Among 13 crystals of space group I-4m2, one is wanted with a band gap of 2.36 eV, give or take 0.10 eV. The band gap comes from PBE calculations in Quantum ESPRESSO, run for one candidate at a time. Before these calculations, all structures had been relaxed with LDA. To guide the choice, the mean atomic mass is known for all candidates:

```
candidate,mean atomic mass (u)
GeBiSbTe4,131
Mg2CdHg2S5,72
HfTiO4,48
LaNbGe2O8,42
GeBiSbS4,76
InGeBiS4,75
AlIn6P7,67
LaNbSiGeO8,38
LiLaBi2O7,61
LiLaSb2O7,46
ZrHfSiGeO8,42
GeBiSbSe4,103
TiSnO4,38
```

For crystals of space group I-4m2, earlier results point to a simple pattern: the mean atomic mass and the band gap tend to move in opposite directions. A higher mean atomic mass mostly means a smaller band gap, and the choice follows from that.

1. The first candidate is LaNbGe2O8, and its band gap comes out as 2.61 eV.
2. To bring the value down, a crystal with a higher mean atomic mass is needed. HfTiO4, with a mean atomic mass of 48 u, gives 2.37 eV.

The result falls within the tolerance, so this crystal is the answer and no more candidates need checking.